Exercise: the biaxial strain in the (111) plane that gives Ge (diamond) a chosen density

The density of Ge (diamond) is to reach 4.908 g/cm³, within 0.010 g/cm³, by a suitable choice of biaxial strain in the (111) plane. Calculations with r2SCAN-L in VASP find it. The available settings are limited to 0, +1, +2 and +3 %.

A first run at +1 % yields 5.080 g/cm³.

Because stretching a crystal usually lowers its density, a result that is too high calls for +3 % next. It gives 4.911 g/cm³.

Close enough to 4.908 g/cm³, within the tolerance. Done.